A target elastic constant C44 among crystals of three elements

The target is an elastic constant C44 of 20.87 GPa, with a tolerance of 4.00 GPa. There are 12 crystals of three elements to choose from. Each elastic constant C44 comes from a PET-OMat-S calculation in UPET.

Previously calculated values of the mean nearest-neighbour distance are shown below. Each row is one candidate.

```
candidate  structure  mean nearest-neighbour distance (Å)
MnCuPt          P3m1                                 2.61
Cr3Mo3Ge2        R32                                 2.45
LiGaS2         I-42d                                 2.34
La2CuAu       P4/mmm                                 3.21
AlNi6Au       P4/mmm                                 2.52
HfV4N5          I4/m                                 1.99
Nb5Cr4W       P4/mmm                                 2.71
MgCdTe2         P3m1                                 2.84
K2PtCl6        Fm-3m                                 2.61
Li4AsCl         R-3m                                 2.52
NbSiP         P4/nmm                                 2.56
GaCo3N         Pm-3m                                 2.03
```

The choice of candidate relies on earlier results for crystals of three elements. In those results, the elastic constant C44 is mostly lower where the mean nearest-neighbour distance is larger.

1. The first candidate is MnCuPt. Its elastic constant C44 comes out as 49.23 GPa.
2. The result is above the target. The next candidate should have a larger mean nearest-neighbour distance. That is MgCdTe2, at 2.84 Å, which gives 10.89 GPa.
3. From a straight line through the last two results, the mean nearest-neighbour distance should be about 2.78 Å. Nb5Cr4W, with 2.71 Å, is the nearest one left. It gives 23.03 GPa.

This crystal meets the target. No further candidates were checked.